### Finding a target electron affinity among films with (11-20) faces that contain fluorine

To find a crystal with an electron affinity of 1.77 eV, within 0.10 eV, candidates from a set of 11 films with (11-20) faces that contain fluorine are calculated one by one. The calculations use PBEsol in VASP 6.6.1. Previous calculations provide the mean nearest-neighbour distance of each candidate. They are summarised in the table below.

```json
[
  {"candidate": "BaCaF4(11-20)", "crystal structure": "R-3m", "film": "10.3 Å", "mean nearest-neighbour distance (Å)": 2.37},
  {"candidate": "CaLiAlF6(11-20)", "crystal structure": "P312", "film": "5.0 Å", "mean nearest-neighbour distance (Å)": 1.80},
  {"candidate": "Li2BrF(11-20)", "crystal structure": "–", "film": "8 Å, F at the surface", "mean nearest-neighbour distance (Å)": 2.00},
  {"candidate": "LiAgF2(11-20)", "crystal structure": "P6_3/mmc", "film": "4.4 Å", "mean nearest-neighbour distance (Å)": 1.98},
  {"candidate": "ZnCdNF(11-20)", "crystal structure": "P3m1", "film": "6.8 Å", "mean nearest-neighbour distance (Å)": 2.03},
  {"candidate": "KBrF6(11-20)", "crystal structure": "R-3", "film": "11.3 Å", "mean nearest-neighbour distance (Å)": 2.00},
  {"candidate": "MgZnNF(11-20)", "crystal structure": "P-6m2", "film": "5.3 Å", "mean nearest-neighbour distance (Å)": 1.96},
  {"candidate": "SrPbF4(11-20)", "crystal structure": "R-3m", "film": "8.3 Å", "mean nearest-neighbour distance (Å)": 2.39},
  {"candidate": "RbAsF6(11-20)", "crystal structure": "R-3", "film": "11.4 Å", "mean nearest-neighbour distance (Å)": 1.91},
  {"candidate": "NaTlF2(11-20)", "crystal structure": "R-3m", "film": "3.5 Å", "mean nearest-neighbour distance (Å)": 2.24},
  {"candidate": "CaHfO2F2(11-20)", "crystal structure": "R3m", "film": "5.5 Å", "mean nearest-neighbour distance (Å)": 2.05}
]
```

Among films with (11-20) faces that contain fluorine, earlier results suggest that the electron affinity mostly falls as the mean nearest-neighbour distance rises. The search uses this to choose the next candidate.

1. For the first candidate, SrPbF4(11-20), the calculation gives 1.38 eV.
2. That is below the target. The next candidate therefore has a smaller mean nearest-neighbour distance: BaCaF4(11-20), at 2.37 Å, which gives 0.80 eV.
3. With BaCaF4(11-20), the result went the wrong way. This shows that the mean nearest-neighbour distance is not the only factor, and the search continues from here. To bring the result up, the search picks a crystal with a smaller mean nearest-neighbour distance: NaTlF2(11-20) (2.24 Å). It gives 1.80 eV.

The search stops here, since this crystal is the one that was looked for.